The static permittivity of KNbO3 (R3m) is to be brought to 38, within 2, by choice of the biaxial strain in the (11-20) plane. Runs at several settings are calculated with PBEsol in the unnamed plane-wave code. Only the settings -1, 0, +1 and +2 % can be used for the runs.

The search is started at −1 %, where 65 results. Too high a value was returned by the first run, made at an extreme setting. This left settings on a single side, of which +1 % was taken next. It gave 38. With 38 at +1 %, the target is reached. The search took two runs.